Among 8 crystals of space group Pmm2 that contain germanium, one with a bulk modulus of 136.4 GPa is sought. The tolerance is 4.0 GPa. Candidates are calculated one after another with SevenNet-l3i5 in SevenNet. Previous calculations provide the volume per atom of all candidates. The table below lists them.

| candidate | volume per atom (Å³) |
|---|---|
| SiGe | 21.908 |
| CoNiSiGe | 12.314 |
| Ge7Pb | 25.903 |
| La2MnCoSiGe | 20.588 |
| AlCu6Ge | 12.583 |
| GaCu6Ge | 12.662 |
| Si7Ge | 20.807 |
| Co6Si5Ge | 11.366 |

For crystals of space group Pmm2 that contain germanium, earlier results link volume per atom and bulk modulus. A higher value of one mostly comes with a lower value of the other. The choice of candidates follows this.

Candidate 1 is Ge7Pb, with a bulk modulus of 53.4 GPa.

The value is below the target. The next candidate should have a smaller volume per atom. GaCu6Ge has 12.662 Å³, and it gives 129.8 GPa.

By a straight line through the last two points, the target lies near a volume per atom of 11.518 Å³. Of the candidates left, Co6Si5Ge is closest, with 11.366 Å³. It yields 173.2 GPa.

A linear estimate gives about 12.465 Å³ for the volume per atom. Among the remaining crystals, AlCu6Ge at 12.583 Å³ is nearest. It gives 135.6 GPa.

This is within the tolerance. This crystal is the one sought.